Searching over biaxial strain in the (100) plane for a target volume per atom in Al2CoRu (P2_1)

For Al2CoRu (P2_1) I wanted the biaxial strain in the (100) plane at which the volume per atom reaches 12.764 Å³, within 0.030 Å³. I searched for it with LDA calculations in VASP 6.6.1. The settings are limited to -1.5, 0, +1.5 and +3 %, so any run has to use one of them.

At 0 %, the first run gave 12.540 Å³. At this point the result was too low. It is known that stretching a crystal usually gives it more volume, and that told me which side to search on. The next setting was +3 %, with a result of 12.948 Å³. The last two runs put the target at about +1.6 % on a straight line. At +1.5 %, the nearest available setting, I got 12.747 Å³. So +1.5 % is the setting I was looking for: it gives 12.747 Å³. The search ended after three runs.

All runs mentioned so far are listed below in the order in which they were run.

```
strain (%)  volume per atom (Å³)
0                         12.540
3                         12.948
1.5                       12.747
```